Which of 12 crystals that contain phosphorus has an effective hole mass of 0.25 mₑ, within 0.01 mₑ? The effective hole mass is calculated with r2SCAN+D3(BJ) in GPAW, one candidate at a time. The crystal structures used here had been relaxed beforehand with PBEsol.

We start from known values. The minimum direct gap of each candidate has been calculated before, and the table shows the results.

| candidate | structure | minimum direct gap (eV) |
|---|---|---|
| KAg2PS4 | I-42m | 1.994 |
| Ga3AsP2 | Imm2 | 1.948 |
| AlGa5P6 | P3m1 | 2.191 |
| GaBP2 | P-4m2 | 0.933 |
| Na6BiP | P-6m2 | 0.361 |
| GaBP2 | P3m1 | 1.316 |
| In3AsP2 | Imm2 | 0.728 |
| CaBe2P2 | P-3m1 | 1.748 |
| Ga6SbAs3P2 | Cm | 0.727 |
| GaAlP2 | P-4m2 | 1.989 |
| InBAsP | Pmn2_1 | 0.435 |
| Al3AsP2 | Imm2 | 1.920 |

Earlier calculations on crystals that contain phosphorus show that the effective hole mass mostly increases with the minimum direct gap. This rule, which we apply only to crystals that contain phosphorus, guides the choice.

1. For the first candidate, Na6BiP, we obtain an effective hole mass of 0.20 mₑ.
2. The result is below the target. The next candidate should have a larger minimum direct gap, so we take Ga6SbAs3P2 (0.727 eV) and obtain 0.16 mₑ.
3. The result for Ga6SbAs3P2 moved away from the target, against the rule of thumb. So the minimum direct gap is not all that counts, and we continue. We are below the target, so we move to GaBP2 (P3m1), with a larger minimum direct gap of 1.316 eV. Its result is 0.32 mₑ.
4. A straight line through the last two results puts the target at a minimum direct gap of about 1.058 eV. Of the remaining crystals, GaBP2 (P-4m2) comes nearest (0.933 eV), and it gives 0.24 mₑ.

This is the crystal we were looking for, so the search ends after four runs.